Which of these 9 films with (100) faces has an electron affinity of 4.7 eV, within 0.1 eV? We find out by calculating one candidate after another with WC in SIESTA 5.4.2. All structures were first relaxed with r2SCAN. The calculations here then started from them. For every candidate, the band gap is available from earlier calculations. They are listed below.

```
candidate        crystal structure    film  band gap (eV)
Cd6TeS5(100)                    C2  12.6 Å            1.4
AlIn2SbAs2(100)               Imm2   6.4 Å            0.3
In3As2P(100)                  Imm2   4.3 Å            1.7
Sr2GaSbO6(100)                I4/m   8.3 Å            1.1
CsAuBr3(100)                I4/mmm   3.8 Å            0.3
MgCd2S3(100)                Pmn2_1   6.1 Å            2.4
Mg4ZnO5(100)                  C2/m  12.9 Å            0.3
GaIn4As5(100)                  I-4  14.2 Å            0.8
Ga5As3P2(100)                 Imm2   3.9 Å            1.8
```

For films with (100) faces, earlier results point one way: a larger band gap mostly comes with a smaller electron affinity. The choice of candidate follows this.

1. Starting with CsAuBr3(100), we get an electron affinity of 5.2 eV.
2. Too high, so we go to a larger band gap: Sr2GaSbO6(100) (1.1 eV), which gives 4.7 eV.

That fits, so the search stops with this crystal after two runs.